Determination of the biaxial strain in the (0001) plane at which GaS (R-3m) attains a target in-plane stress

The aim was to find the biaxial strain in the (0001) plane for which the in-plane stress of GaS (R-3m) equals 1.52 GPa to within 0.30 GPa. To this end, PBE+D3(BJ) calculations were run with the unnamed code. Calculations can be performed only at the following settings: -2.4, -1.2, +1.2 and +2.4 %.

The starting point was -1.2 %, for which -1.65 GPa was found. A value that is too low has been obtained up to this point. Since more stretching needs more tensile stress, the setting +1.2 % is selected next, and the result is 1.49 GPa. This lies within the tolerance, and the search is ended.